**Films with (001) faces: screening for a given electron affinity**

Among 14 films with (001) faces, I wanted one with an electron affinity of 0.89 eV, to within 0.20 eV. The electron affinity was calculated with HSE06@PBE in GPAW 26.7.0 for one candidate at a time. I used structures that had already been relaxed with LDA. Earlier calculations already give the band gap for all candidates. Here they are:

| candidate | crystal structure | film | band gap (eV) |
|---|---|---|---|
| PdPtSe2S2(001) | P2_1/c | 8.4 Å | 0.56 |
| MgCdO2(001) | – | 8 Å, Cd at the surface | 1.53 |
| NaF(001) | rock salt | 4.5 Å | 7.69 |
| Mg4ZnO5(001) | Immm | 22.1 Å | 3.64 |
| MgO(001) | rock salt | 8.3 Å | 5.20 |
| Na4Br2O(001) | I4/mmm | 14.5 Å | 3.77 |
| BaCO3(001) | Pnma | 17.7 Å | 4.94 |
| ZrHfO4(001) | P2_1/c | 8.0 Å | 5.17 |
| RbF(001) | rock salt | 8.2 Å | 6.80 |
| Ba2SnO4(001) | I4/mmm | 6.6 Å | 3.83 |
| Ta2O5(001) | C2/m | 6.9 Å | 4.57 |
| SiGe(001) | Pmma | 16.5 Å, H-capped | 1.37 |
| CaMoO4(001) | I4_1/a | 13.8 Å | 5.21 |
| ZnSnO3(001) | C2/m | 17.4 Å | 3.14 |

I chose the next candidate using a trend from earlier results for films with (001) faces: where the band gap is larger, the electron affinity is mostly smaller.

1. First candidate: MgCdO2(001), with 2.42 eV.
2. That is too high, so next is a crystal with a larger band gap: Mg4ZnO5(001), with 3.64 eV. It gives 2.27 eV.
3. Above the target, so I went to a larger band gap. CaMoO4(001) (5.21 eV) gives 3.29 eV.
4. For CaMoO4(001) the value went the wrong way despite its band gap. The rule of thumb does not hold every time, and I carried on. To bring the value down I chose NaF(001), with a larger band gap (7.69 eV). It gives 0.93 eV.

This is the crystal I was looking for, so the search ends here.